# Setting the band gap of AlGa4As5 (Imm2) through the strain along [010] under uniaxial stress

The goal is a band gap of 2.044 eV for AlGa4As5 (Imm2), within 0.008 eV. We look for the strain along [010] under uniaxial stress that gives it. The runs use PBE0@PBE in GPAW. Before these calculations, the crystal structures had been relaxed. The method for that was r2SCAN. Nothing between the listed points is computed. The available settings are 0, +0.75, +1.5 and +2.25 %.

At 0 %, the first run gives 2.068 eV. With the extreme setting yielding an excessive value in the first run, the remaining candidates all lie on a single side. The subsequent calculation at +1.5 % returns 1.962 eV. We have bracketed it. The target falls between 0 % and +1.5 %. The next run is at +0.75 %, giving 2.028 eV. Look at 0 % and +0.75 %, which sit next to each other. The target 2.044 eV falls between their results. But neither one is close enough. Of the two, +0.75 % comes closest, at 2.028 eV. Drawing a line between them, we would hit the target near +0.45 %.